For Eu2TeSe (R-3m), the biaxial strain in the (0001) plane giving an in-plane stress of 0.5 GPa, with a tolerance of 0.1 GPa, was searched for. The calculations were carried out at the PBE level using VASP 6.6.1. Runs are available at -1.6, -0.8, +0.8 and +1.6 % only.

Initially, -0.8 % was used, and -0.6 GPa was obtained. So far the result is too low. It is known that more stretching needs more tensile stress. Accordingly, +1.6 % is chosen as the next setting, and 1.0 GPa is obtained. A linear estimate from the two most recent runs gives about +0.85 %. Since +0.8 % is the nearest available setting, it was used. The result was 0.5 GPa. The target of 0.5 GPa is thus met within the tolerance, and the search is ended after three runs.

The complete sequence of runs is given in the following table.

| strain (%) | in-plane stress (GPa) |
|---|---|
| -0.8 | -0.6 |
| 1.6 | 1.0 |
| 0.8 | 0.5 |